The question is which of 10 films with (100) faces has an electron affinity of 3.51 eV, within 0.10 eV. To answer it, the electron affinity is calculated with PBE+D3 in SIESTA, one candidate after the other.

For each candidate, the mean nearest-neighbour distance is already available from earlier calculations.

| candidate | crystal structure | film | mean nearest-neighbour distance (Å) |
|---|---|---|---|
| AgP2(100) | P2_1/c | 11.3 Å | 2.30 |
| AlGa4As4P(100) | I-4m2 | 4.0 Å | 2.41 |
| SiGeO4(100) | Cmmm | 9.2 Å | 1.79 |
| MgPbO2(100) | P4/nmm | 6.4 Å | 2.10 |
| SnO2(100) | – | 11 Å, O at the surface | 2.08 |
| CaHgF4(100) | Cmmm | 10.9 Å | 2.26 |
| LaSbO4(100) | Pbcn | 8.1 Å | 2.07 |
| CdSO4(100) | Pmn2_1 | 9.9 Å | 1.64 |
| ZnSnO3(100) | C2/m | 6.3 Å | 1.98 |
| NaZnP(100) | P4/nmm | 12.0 Å | 2.58 |

Among films with (100) faces, a larger mean nearest-neighbour distance mostly goes with a smaller electron affinity, according to earlier results. The search uses this to choose the next candidate. We start with SnO2(100), which gives 6.63 eV. To bring the value down, the search moves to a larger mean nearest-neighbour distance. With 2.58 Å, NaZnP(100) is chosen, and it gives 2.62 eV. A linear estimate from the last two results places the target near a mean nearest-neighbour distance of 2.47 Å. The closest remaining candidate is AlGa4As4P(100) (2.41 Å), which yields 3.56 eV. The result is close enough to 3.51 eV, so this crystal is the one the search was looking for.